## Tuning the mean nearest-neighbour distance of MgZn3O4 (Pm) by pressure

To find the pressure that brings the mean nearest-neighbour distance of MgZn3O4 (Pm) to 1.9760 Å (within 0.0020 Å), a series of MACE-MPA-0 calculations was run in MACE. Only the following settings can be checked: 0, 2, 4, 6 and 8 GPa.

The first run, at 8 GPa, gives 1.9584 Å. So far the value is too low, and pressure usually brings the atoms closer together. On that basis 4 GPa is next. Outcome: 1.9754 Å. This lies within tolerance of the target of 1.9760 Å, and the search ends after two runs.